Identifying a crystal with a specified formation energy among crystals that contain chromium

The aim was to find which of 11 crystals that contain chromium has a formation energy of 0.39 eV/atom, within 0.08 eV/atom. Candidates were calculated one after another using PBEsol in VASP 6.6.1. The candidates and their known mean atomic mass are listed below.

```
candidate,structure,mean atomic mass (u)
CrSnO5,Pm,35.81
Sr2CrCuO4,P4/mmm,44.35
Li12CrMoN8,P-4m2,15.60
TaNbCr2O8,Imm2,42.15
CrMoBi4,P2,163.98
CrMoO6,P4/mbm,30.49
MnCr3AlGa,P4mm,51.27
MnCrSbP,P3m1,64.92
TaCrS4,Cmmm,60.20
CrMoCN,P-6m2,43.49
TaCrN2,Pmm2,65.24
```

In earlier results for crystals that contain chromium, crystals whose mean atomic mass is higher mostly have a higher formation energy. We rely on this trend when selecting candidates.

MnCr3AlGa was calculated first and gave a formation energy of -0.13 eV/atom. To raise the result, the next candidate needed a higher mean atomic mass. TaCrN2, with 65.24 u, gave -0.95 eV/atom. For TaCrN2, the result went in the wrong direction. The mean atomic mass alone therefore does not settle the outcome. Since the value was below the target, we chose a crystal with a higher mean atomic mass. The choice was CrMoBi4, at 163.98 u, which gave 0.41 eV/atom. It is therefore the crystal that was looked for. The search required three runs.